## The density of Ti4TaC5 (R-3m) as a function of strain along [0001] under uniaxial stress

The goal is a density of 6.935 g/cm³ for Ti4TaC5 (R-3m), within 0.010 g/cm³. We vary the strain along [0001] under uniaxial stress and calculate with r2SCAN in VASP. Calculations are available only at -1.5, 0, +1.5 and +3 %.

At 0 %, the result is 6.912 g/cm³. So far the value is too low. The next setting is -1.5 %, chosen because stretching a crystal usually lowers its density. It gives 6.974 g/cm³. No setting meets the tolerance. The target of 6.935 g/cm³ lies between the results for -1.5 % and 0 %, two neighbouring settings. The closer one is 0 %, with 6.912 g/cm³. A straight line between the two results reaches the target near -0.6 %.